Calculations with PBE in VASP were run on 11 crystals of space group P4/mmm, one at a time, to find one whose maximum zone-centre phonon frequency without LO shift reached 278.05 cm⁻¹ within 20.00 cm⁻¹. The table gives the known mean atomic mass of every candidate.

| candidate | mean atomic mass (u) |
|---|---|
| Cs2GePbBr6 | 102.5 |
| CuAgCl2 | 60.6 |
| Fe2CoPd | 69.3 |
| CdCo2Si | 64.6 |
| InH2F | 34.0 |
| Zn2NiHg | 97.5 |
| TiNbSi2 | 49.2 |
| CdCoO2 | 50.8 |
| ZnFeCo2 | 59.8 |
| ScBN2 | 20.9 |
| MgSnS2 | 51.8 |

Earlier results for crystals of space group P4/mmm showed that those with a higher mean atomic mass mostly had a lower maximum zone-centre phonon frequency without LO shift. This guided the choice of candidates.

First candidate: TiNbSi2. Its maximum zone-centre phonon frequency without LO shift came out as 383.37 cm⁻¹. Since the value was too high, the next candidate needed a higher mean atomic mass. ZnFeCo2, at 59.8 u, was run and gave 273.09 cm⁻¹. That matched the target of 278.05 cm⁻¹ within the tolerance, and the search among crystals stopped here.